V3Ga3N8 (P-6): in-plane stress controlled by biaxial strain in the (0001) plane

At what biaxial strain in the (0001) plane does V3Ga3N8 (P-6) have an in-plane stress of -5.63 GPa, within 0.50 GPa? Calculations with PBEsol in Quantum ESPRESSO answer this. Calculations are available only at the following settings: -2, -1, +1 and +2 %.

Starting at +1 % yields 2.67 GPa. So far the result is too high, and more stretching needs more tensile stress. The search therefore moves to -2 %, which gives -5.36 GPa. The search is complete after two runs, since the result lies within the tolerance.